### Determination of the strain along [1-100] under uniaxial stress that yields a prescribed volume per atom in GaSe (R3m)

The strain along [1-100] under uniaxial stress at which the volume per atom of GaSe (R3m) reaches 24.80 Å³, within 0.03 Å³, is sought here by calculations with r2SCAN+D3(BJ) in the unnamed code. The settings considered here are restricted to -2, -1, 0, +1 and +2 %.

An initial run is made at 0 % and results in 24.53 Å³. It is known that stretching a crystal usually gives it more volume. With the current value too low, the calculation was therefore repeated at +1 %, which yielded 24.66 Å³. A straight line through the last two runs reaches the target at about +2.1 %. The nearest available setting, +2 %, gives 24.78 Å³. This lies within the tolerance, and the search was concluded after three runs.

A complete list of the runs, arranged chronologically, is given in the following table.

```
strain (%)  volume per atom (Å³)
0                          24.53
1                          24.66
2                          24.78
```